# Adjustment of shear strain between [11-20] and [0001] to set the mean nearest-neighbour distance of Sb2Te3 (R-3m)

This section finds, by rVV10 calculations in the unnamed code, the shear strain between [11-20] and [0001] at which the mean nearest-neighbour distance of Sb2Te3 (R-3m) comes within 0.0008 Å of 3.0880 Å. Calculations are available only at 0, +1.2, +2.4 and +3.6 %.

The first run, at 0 %, gives 3.0988 Å. The value from the first run, taken at the outermost setting, was too high. This left one side of the range open, and +1.2 % was tried next, with the result 3.0937 Å. The straight line through the previous two results meets the target at roughly +2.5 %, so the next run is at +2.4 %, the closest setting available. It gives 3.0883 Å. This is within the tolerance of the target, and the search ends.